# Adjusting biaxial strain in the (110) plane to reach a target density in W (bcc)

The question is: what biaxial strain in the (110) plane brings the density of W (bcc) to 18.754 g/cm³, to within 0.010 g/cm³? The calculations use SevenNet-0 in SevenNet 0.13.0. The available settings are 0, +0.75, +1.5 and +2.25 %. Values between them cannot be run.

Starting at 0 %, the calculation gives 18.807 g/cm³. At this point the result is too high. It is known that stretching a crystal usually lowers its density. Applying this, the next setting is +1.5 %, and the run gives 18.696 g/cm³.

The linear estimate from the last two runs is about +0.72 %. At +0.75 %, the nearest available setting, the result is 18.758 g/cm³. This result is within the tolerance, and the search ends after three runs.